Among 8 crystals of space group P4/nmm, the aim was to find one with an effective hole mass of 0.532 mₑ within 0.010 mₑ. The effective hole mass was calculated for one candidate at a time with PBEsol in the unnamed code.

Previously calculated values of the band gap for the candidates are summarised below.

\begin{tabular}{lr}
\hline
candidate & band gap (eV) \\
\hline
YCuSO & 1.552 \\
NaAgTe & 0.382 \\
ScInN2 & 0.406 \\
CaMgBiF & 0.638 \\
YCuSeO & 1.317 \\
ZrSO & 0.595 \\
CaLiBi & 0.685 \\
KAgTe & 0.725 \\
\hline
\end{tabular}

For crystals of space group P4/nmm, previous results indicated that a larger band gap was mostly accompanied by a larger effective hole mass. This trend was used to choose the next candidate. The initial candidate, ScInN2, gave an effective hole mass of 0.500 mₑ. The value was below the target. A crystal with a larger band gap, ZrSO at 0.595 eV, was calculated next and yielded 0.456 mₑ. The rule of thumb failed for ZrSO, whose result lay further from the target. The band gap alone was therefore not decisive, and the search went on. Since the value fell short of the target, the next candidate had a larger band gap. This was KAgTe (0.725 eV), which gave 0.296 mₑ. The result of KAgTe did not follow the expected trend and moved away from the target. This indicated that the band gap did not account for everything, and the search proceeded. Since the value fell short of the target, the next candidate had a larger band gap. This was YCuSeO (1.317 eV), which gave 0.526 mₑ. With this result, the crystal that was looked for had been found.